**Screening films that contain nitrogen for a crystal with a given ionisation energy**

We search 10 films that contain nitrogen for an ionisation energy of 5.4 eV, within 0.1 eV, running r2SCAN+D3(BJ) in the unnamed code for one candidate at a time. Earlier calculations give the following values of mean nearest-neighbour distance for the candidates:

```
candidate        crystal structure                     film  mean nearest-neighbour distance (Å)
Ga2InN3(110)                     –  10 Å, In at the surface                                 1.96
GaAlN2(100)                  P-4m2                    4.7 Å                                 1.84
Ca2PN3(001)                   Cmce                   16.8 Å                                 1.88
ScN(001)                 rock salt                    4.5 Å                                 2.13
Li5NCl2(11-20)                R-3m                    7.2 Å                                 2.08
Si6As2N4O3(010)                  –   8 Å, As at the surface                                 1.71
CdCN2(10-10)                  R-3m                    6.1 Å                                 1.45
MgZn2N2(10-11)               P-3m1                   10.2 Å                                 2.04
YGaIn2N4(010)                   Cm                    5.4 Å                                 2.01
La4S3N2(100)                  Pnnm                    6.8 Å                                 2.51
```

Among films that contain nitrogen, a larger mean nearest-neighbour distance has mostly gone with a lower ionisation energy in earlier results, and this guides which candidate we try.

1. For YGaIn2N4(010), the first crystal calculated, the ionisation energy is 4.6 eV.
2. The result is below the target, which points to a crystal with a smaller mean nearest-neighbour distance. For Si6As2N4O3(010), with a mean nearest-neighbour distance of 1.71 Å, the value obtained is 5.2 eV.
3. Because the result is too low, CdCN2(10-10) is calculated next. Its mean nearest-neighbour distance of 1.45 Å is smaller, and it yields 5.4 eV.

That matches the target within the tolerance. This crystal is the one we were looking for.